Our goal is a crystal with a volume per atom of 22.60 Å³, allowing 0.50 Å³ either way. There are 12 crystals that contain sulfur to choose from, and each calculation, done with PET-MAD-S 1.6+D3(BJ) in UPET 0.3.1, covers one of them. Each candidate's mean atomic mass is known in advance and listed here.

```
candidate           mean atomic mass (u)
Zn3Cd2SeS4 (R3m)                   62.82
ZnAlBS4 (I-4)                      33.06
Cd3HgS4 (Pm)                       83.26
CdZnS2 (P-4m2)                     60.48
TiPt2Se4S2 (Cm)                    90.89
Bi4Te3S3 (R3m)                    131.49
SnSeS (P6_3mc)                     76.58
PtS2 (CdI2 type)                   86.40
W2SnSe2S4 (Cm)                     85.84
Ga12Te9SeS2 (P31m)                 88.67
BiSb3Te4S2 (Cm)                   114.88
ZnCd3Te2S2 (Cmm2)                  90.24
```

To choose the next candidate, we use a trend from earlier results for crystals that contain sulfur: where the mean atomic mass is higher, the volume per atom is mostly larger too.

1. We start with CdZnS2, which gives 21.95 Å³.
2. This is too low, so a crystal with a higher mean atomic mass is chosen next: Zn3Cd2SeS4, with a mean atomic mass of 62.82 u. It gives 22.08 Å³.
3. Being below the target, the result points to a higher mean atomic mass. For SnSeS (mean atomic mass 76.58 u), the calculation gave 24.42 Å³.

At this point the exercise has a clear outcome. Following the rule, the wanted crystal should have a mean atomic mass from 62.82 u to 76.58 u, but no untried candidate lies in that interval. Of the crystals we did compute, Zn3Cd2SeS4 came nearest, with 22.08 Å³. In all, the search took three runs.